Search over share of Sb replaced by As for a target mean nearest-neighbour distance of InSb (I-4m2)

The target was a mean nearest-neighbour distance of 2.8301 Å, within 0.0080 Å, for InSb (I-4m2), to be reached by choosing the share of Sb replaced by As. The calculations were done with PET-MAD-S 1.6 in UPET. The calculations could be set up only at the following settings: 0, 25, 50, 75 and 100 %.

At 75 %, the first result was 2.8474 Å. Since the result was too high and a single run did not show the direction, 25 % was tried next. The value there was 2.9165 Å. Reversing direction, the next run was made at 100 %, giving 2.8266 Å. That value was close enough to 2.8301 Å, and the search stopped there, having taken three runs.